Using r2SCAN in VASP, we searched for the pressure that brings the band gap of Mg2SiO4 (Pnma) to 5.917 eV, with a tolerance of 0.020 eV. The calculations could only be carried out at 0, 2.5, 5 and 7.5 GPa, so the answer has to be read from these settings.

A first run at 0 GPa yielded 5.671 eV.

After the first run, made at an extreme of the range, came out too low, the direction of the search was fixed, and the following run at 5 GPa produced 5.909 eV. That is close enough to the target of 5.917 eV, and no further runs were needed.